We want the biaxial strain in the (0001) plane at which the volume per atom of Rh2O3 (R-3c) reaches 10.931 Å³, within 0.010 Å³. PBE calculations in VASP 6.6.1 answer this. Only a fixed set of settings is available: 0, +1, +2 and +3 %.

The first run, at 0 %, gives 10.848 Å³. Physics points the way here: stretching a crystal usually gives it more volume. With the value too low, we pick +2 %. The result is 11.015 Å³.

A straight line through the last two runs reaches the target at about +1.0 %. The nearest available setting is +1 %. It gives 10.932 Å³. This meets the target of 10.931 Å³. The search ends.